Picking one of the crystals that contain aluminium by its volume per atom

Question: which of 12 crystals that contain aluminium reaches a volume per atom of 26.76 Å³, within 0.60 Å³? Candidates are taken one by one and calculated with PBE+D3 in CP2K 2026.2. Each candidate's mean atomic mass is known beforehand:

```
candidate,structure,mean atomic mass (u)
Al3As2N,Imm2,40.80
Al3SbAs2,I-4m2,58.76
LaAlO3,cubic perovskite,42.78
AlGa2InS6,R3,47.36
AlGa2InAs4,P-4m2,72.62
AlIn2Sb3,Imm2,103.65
AlAgTe2,Amm2,97.51
AlGa4InAs6,C222,72.52
Al2B2AsN3,Pmm2,24.07
AlInCu2Se4,I-4,73.10
AlIn3As3P,P3m1,78.40
AlGa2InO6,Cm,37.72
```

For crystals that contain aluminium, earlier results suggest that mean atomic mass and volume per atom rise together: a higher mean atomic mass usually means a larger volume per atom. This is how the candidates are chosen.

First calculated: Al2B2AsN3, giving 13.98 Å³. Since the value lies below the target, we take AlGa4InAs6, whose mean atomic mass is higher at 72.52 u. Its result is 24.18 Å³. Through the last two results a straight line suggests a mean atomic mass near 84.78 u. AlIn3As3P, at 78.40 u, is the nearest of the remaining candidates and gives 26.86 Å³. The result is within the tolerance. This is the crystal we were searching for.